Which of 8 crystals of space group P6_3/mmc has a band gap of 1.5 eV, within 0.1 eV? To find out, the band gap is calculated with HSE06@PBE in GPAW for one candidate at a time. The crystal structures used here had been relaxed beforehand with r2SCAN+rVV10.

The mean atomic mass of each candidate is already known and is listed in the table below.

\begin{tabular}{lr}
\hline
candidate & mean atomic mass (u) \\
\hline
BN & 12.41 \\
WS2 & 82.65 \\
MoTe2 & 117.05 \\
GaN & 41.87 \\
AlN & 20.49 \\
WO2 & 71.95 \\
MoSe2 & 84.63 \\
WSe2 & 113.93 \\
\hline
\end{tabular}

Among crystals of space group P6_3/mmc, a higher mean atomic mass mostly goes with a smaller band gap, as earlier results show. This tells us which candidates to try first. For MoTe2, the first candidate, the calculation yields 1.1 eV. Too low. Following the rule of thumb, we move to a lower mean atomic mass and calculate WSe2 (113.93 u), which gives 1.4 eV. WSe2 meets the target with 1.4 eV, after two runs.